### Searching films that contain titanium for a target density of states near the Fermi level

The question is which of 15 films that contain titanium has a density of states near the Fermi level of 0.931 states/eV per atom, within 0.040 states/eV per atom. We calculate the density of states near the Fermi level for one candidate at a time, with PBEsol in VASP 6.6.1.

Previous calculations provide the mean nearest-neighbour distance of all candidates, and we summarise them in the table that follows.

| candidate | crystal structure | film | mean nearest-neighbour distance (Å) |
|---|---|---|---|
| Ti2Nb3CN4(010) | Immm | 6.5 Å | 2.09 |
| TiCd(100) | P4/nmm | 7.2 Å | 2.75 |
| TiCo3(111) | Cu3Au type | 8.2 Å | 2.45 |
| Hf2Ti3N5(001) | Immm | 15.3 Å | 2.12 |
| ZrTiN2(11-20) | R-3m | 7.8 Å | 2.06 |
| Ti2WSi6(100) | – | 8 Å, Si at the surface | 2.49 |
| TiWN2(11-20) | P-6m2 | 4.3 Å | 2.03 |
| Zr2TiNi3(010) | – | 15 Å, Ti at the surface | 2.55 |
| TiAl(101) | P4/mmm | 4.6 Å | 2.72 |
| TiMnSi2(100) | Pmn2_1 | 3.8 Å | 2.41 |
| TiCoSi(010) | Pnma | 7.3 Å | 2.31 |
| Ti5NbN6(100) | C2/m | 19.1 Å | 2.08 |
| ZrTi2CN2(110) | I4/mmm | 6.6 Å | 2.08 |
| TiNiSiGe(100) | Pmn2_1 | 7.7 Å | 2.41 |
| TiW(010) | Cmmm | 9.0 Å | 2.66 |

Among films that contain titanium, a larger mean nearest-neighbour distance mostly goes with a higher density of states near the Fermi level, as earlier results show. We use this to choose which candidate to calculate.

1. We start with TiW(010) and obtain a density of states near the Fermi level of 1.417 states/eV per atom.
2. We are above the target and go to a smaller mean nearest-neighbour distance: the calculation for TiCoSi(010), with a mean nearest-neighbour distance of 2.31 Å, yields 0.947 states/eV per atom.

That meets the target of 0.931 states/eV per atom, so the search stops with this crystal.